**The biaxial strain in the (100) plane at which Sc2Ge2O7 (C2/m) reaches the wanted in-plane stress**

Our aim was to tune the biaxial strain in the (100) plane until the in-plane stress of Sc2Ge2O7 (C2/m) came within 0.30 GPa of 1.10 GPa. All runs were done in the unnamed plane-wave code with PBEsol. The runs were limited to -1.5, -0.75, +0.75 and +1.5 %, so no other settings were available to us.

The run at +1.5 % comes out at 2.58 GPa. Our current value is too high. From physics we expect that more stretching needs more tensile stress. Following that, we chose +0.75 %, and it gave 1.31 GPa. This is close enough to 1.10 GPa, and we are done after two runs.